For SbSBr (Pnma), the question was which biaxial strain in the (010) plane would bring the in-plane stress to 0.4 GPa, within 0.1 GPa. Runs with PBE+D3(BJ) in VASP were made to settle it. Runs could be carried out only at -2, -1, +1 and +2 %, so the search was restricted to these settings.

We began at +2 % and obtained 0.7 GPa. The result so far was too high. Since more stretching needs more tensile stress, the next run used +1 %, which gave 0.4 GPa. The value was within the tolerance of the target, which ended the search.